Using PBEsol in the unnamed code, I searched for the biaxial strain in the (001) plane at which Th3Ge2 (P4/mbm) has a maximum zone-centre phonon frequency without LO shift of 199.6 cm⁻¹, within 1.0 cm⁻¹. My runs can be set up at -2.25, -1.5, -0.75 and 0 % and nowhere else.

My first run was at 0 %, and the result is 192.4 cm⁻¹. The first run was at an extreme setting and gave a value that was too low. Only settings on one side of it remain, so I continued with −1.5 %, which gives 207.0 cm⁻¹. The linear estimate from the last two runs is about −0.74 %. I used −0.75 %, the nearest setting available, and it gives 199.9 cm⁻¹. With this result the search is finished, after three runs in total.